Question: at which biaxial strain in the (001) plane does the volume per atom of GaAgTeSe (Cc) reach 26.995 Å³, within 0.040 Å³? I answer it with PBEsol calculations in GPAW. The settings available to me are -2.4, -1.2, 0, +1.2 and +2.4 %, and no others.

Run 1, at −2.4 %, gives 26.586 Å³. Stretching a crystal usually gives it more volume. With the current value too low, that points me to 0 %, and the run there gives 27.007 Å³. This is close enough to 26.995 Å³, and the search ends. Interpolated between the runs, the value would be exactly 26.995 Å³ at roughly −0.07 %.